Screening crystals that contain lead by minimum direct gap

Calculations with r2SCAN+rVV10 in VASP are run on 12 crystals that contain lead, one after the other, until one has a minimum direct gap of 3.02 eV within 0.10 eV. The candidates and their known mean atomic mass are listed here.

| candidate | mean atomic mass (u) |
|---|---|
| Pb8Se7S (Pmmm) | 140 |
| Ba2TiPbO6 (P4/mmm) | 63 |
| Pb3TeO6 (Cmcm) | 85 |
| PbBr2 (CdI2 type) | 122 |
| GeSnPb2F8 (P4mm) | 63 |
| ZnPb3O4 (P4mm) | 94 |
| HfPbO3 (cubic perovskite) | 87 |
| LaAlPbO4 (I4mm) | 62 |
| PbSb2Te4 (R-3m) | 137 |
| ZnPb3Se2S2 (Cm) | 114 |
| TiSnPb2O6 (Fm-3m) | 68 |
| Sc2PbB2O7 (R32) | 36 |

Earlier data on crystals that contain lead show a trend. A higher mean atomic mass mostly comes with a smaller minimum direct gap.

We start with GeSnPb2F8, which gives 3.85 eV. To bring the value down, a crystal with a higher mean atomic mass is chosen. This is Pb3TeO6 (85 u), which gives 1.39 eV. The linear estimate for the mean atomic mass is about 70 u. TiSnPb2O6 comes closest among the remaining candidates, at 68 u. Result: 3.09 eV. This meets the target of 3.02 eV. The search ends here.